## The density of K2AgBi (Cmcm) as a function of share of K replaced by Cs

We ask at which share of K replaced by Cs the density of K2AgBi (Cmcm) reaches 5.16 g/cm³, within 0.04 g/cm³. PBE calculations in VASP 6.6.1 answer this. Calculations are available only at 0, 25, 75 and 100 %.

A first run at 100 % yields 5.24 g/cm³.

The search began at an end of the available settings. That result exceeds the target. The next candidate is 75 %, on the only side left. It yields 5.06 g/cm³.

Results for 75 % and 100 % enclose the target of 5.16 g/cm³. These settings are neighbours, and both miss the tolerance. The best result is 5.24 g/cm³, for 100 %. Interpolating linearly gives an estimate of about 89 %.